Finding a crystal with a set electron affinity among films with (100) faces

We searched 12 films with (100) faces for an electron affinity of 3.40 eV within 0.20 eV, running HSE06@PBE in GPAW on one candidate at a time. The structures had been relaxed beforehand with PBEsol.

Earlier calculations had given the band gap for every candidate, as listed below.

| candidate | crystal structure | film | band gap (eV) |
|---|---|---|---|
| YNbO4(100) | P2_1 | 15.3 Å | 4.5 |
| HfSiO4(100) | Pmn2_1 | 8.9 Å | 4.9 |
| LiSiNO(100) | Pca2_1 | 10.4 Å | 5.1 |
| Y10Se2O13(100) | – | 11 Å, Se at the surface | 2.4 |
| AlGa2As2P(100) | I-4m2 | 4.0 Å | 2.4 |
| GeSnO4(100) | Cmmm | 9.7 Å | 2.1 |
| K2MgCl4(100) | I4/mmm | 4.9 Å | 6.0 |
| HfGeO4(100) | Cmmm | 6.5 Å | 3.4 |
| NaN3(100) | C2/m | 11.8 Å | 5.4 |
| SnSiO4(100) | I-4 | 10.5 Å | 4.3 |
| Zn2HgTe2Se(100) | Imm2 | 8.6 Å | 1.9 |
| Al2GaN3(100) | Cmc2_1 | 9.4 Å | 3.9 |

In earlier results for films with (100) faces, the electron affinity was mostly smaller when the band gap was larger. The candidates were chosen with this in mind.

First, Zn2HgTe2Se(100) was calculated and gave 3.75 eV.

To bring the value down, we picked GeSnO4(100), with a larger band gap of 2.1 eV, and obtained 6.98 eV.

The step to GeSnO4(100) led away from the target, against expectation, so the band gap did not tell the whole story. The search continued. Since the result was too high, we chose HfSiO4(100), with a larger band gap of 4.9 eV. It gave 2.13 eV.

A straight line through the last two results put the target at a band gap of about 4.2 eV. Of those left, SnSiO4(100) came nearest, at 4.3 eV, and gave 5.01 eV.

From a straight line through the two latest results, the target lay near a band gap of 4.6 eV. We took YNbO4(100), at 4.5 eV, and obtained 3.46 eV.

That matched the target of 3.40 eV, so the search stopped after five runs.